## Screening crystals that contain germanium by band gap

Which of the 10 crystals that contain germanium reaches a band gap of 1.82 eV, within 0.03 eV, follows from calculations with r2SCAN in the unnamed plane-wave code, run for one candidate at a time. The calculations use crystal structures relaxed beforehand with another method, PBEsol. Each candidate comes with a known mean atomic mass, given below.

```
candidate       structure  mean atomic mass (u)
Li4Hg2SiGeO8           Pm                  41.1
Ge2SnTe3           I4/mmm                 107.8
TiGeTeO2             I4mm                  56.0
Zn2Ge         cubic Laves                  67.8
Si4GeSn               P-1                  50.6
Pt2SiGe            Pmc2_1                 122.7
SiGe7                  Cm                  67.1
Ti2Si3Ge               C2                  42.1
PdPtSiGe           P2_1/m                 100.6
Si8GeSn3               P1                  54.5
```

Among crystals that contain germanium, a higher mean atomic mass mostly goes with a smaller band gap, according to earlier results. The search uses this to choose candidates.

A calculation for Si8GeSn3, the first candidate, gives a band gap of 0.51 eV. The result falls short of the target. The search moves to a lower mean atomic mass and takes Li4Hg2SiGeO8 (41.1 u), which gives 1.84 eV. The crystal therefore fits the target, which ends the search.